**Be (hcp): finding the biaxial strain in the (0001) plane that gives the wanted volume per atom**

The task: find the biaxial strain in the (0001) plane at which Be (hcp) has a volume per atom of 7.717 Å³, within 0.020 Å³. We use PET-OMAD-S in UPET for each run. Pick from -0.8, 0, +0.8 and +1.6 %. Those are the only settings we can run.

The first run, at 0 %, gives 7.821 Å³. With the value too high, we look to what we know: stretching a crystal usually gives it more volume. This points to −0.8 %, which gives 7.708 Å³. This is close enough to the target of 7.717 Å³, and we stop after two runs. An interpolation between the runs puts exactly 7.717 Å³ at roughly −0.736 %.